The question was which of 13 crystals that contain titanium reaches a formation energy of -1.02 eV/atom within 0.10 eV/atom, and we answered it by calculating one candidate at a time with mBEEF in VASP.

From earlier calculations, the candidates have the following values of mean nearest-neighbour distance.

| candidate | mean nearest-neighbour distance (Å) |
|---|---|
| TiSnO4 (I-4m2) | 1.987 |
| TiTaW2 (Heusler) | 2.741 |
| Hf3TiN4 (P4/mmm) | 2.178 |
| TiRhAs (half-Heusler) | 2.521 |
| TiMo3 (Immm) | 2.681 |
| Zr2TiMoN2 (Amm2) | 2.105 |
| Ti2AlRu3 (P4/mmm) | 2.614 |
| TiS (NiAs type) | 2.473 |
| CaTiO3 (I4/mcm) | 2.050 |
| Ti3NbMo4 (P4/mmm) | 2.729 |
| Zr2TiTaN2 (Amm2) | 2.142 |
| Ti3Ru (Cmcm) | 2.634 |
| TiNi4Ge3 (Im-3m) | 2.521 |

Among crystals that contain titanium, a larger mean nearest-neighbour distance has mostly gone with a higher formation energy in earlier results, and this guides which candidate to try. We started with TiTaW2, which gives -0.02 eV/atom. Since the result is too high, we chose TiS, whose mean nearest-neighbour distance is smaller at 2.473 Å, and obtained -1.42 eV/atom. As this falls short of the target, we moved to Ti2AlRu3, a crystal with a larger mean nearest-neighbour distance (2.614 Å), which gives -0.91 eV/atom. The result exceeds the target, so the next choice was TiRhAs, with its smaller mean nearest-neighbour distance of 2.521 Å. It gives -1.05 eV/atom. This lies within the tolerance around the target of -1.02 eV/atom, so this crystal is the one sought, found after four runs.